The question is which thickness of a film with (0001) faces gives Ti (hcp) a work function of 4.549 eV, with a tolerance of 0.003 eV. Runs with PBEsol in the unnamed code settle it. Our calculations admit no settings other than 4.6, 6.9, 9.2 and 11.5 Å.

At 11.5 Å, the starting point, the calculation yields 4.561 eV. An extreme setting starts the search, and its result exceeds the target. This leaves candidates on one side only. Among them, 9.2 Å comes next and gives 4.548 eV. With this value inside the tolerance, the search stops. It takes two runs in all.